At which biaxial strain in the plane normal to [001] does the band gap of BN (P6_3/mmc) come to 4.16 eV, within 0.02 eV? This is answered with PBEsol in the unnamed plane-wave code. The available runs are limited to -4.27, -1.83, -0.31, 0 and +3.26 %.

Starting at 0 %, the value is 4.08 eV.

The result is too low, but one run cannot show which way to move. A second run at +3.26 % gives 3.91 eV.

A straight line through the last two points crosses the target at about −1.53 %. The run at −1.83 %, the nearest setting, gives 4.17 eV.

With 4.17 eV at −1.83 %, the target of 4.16 eV is reached.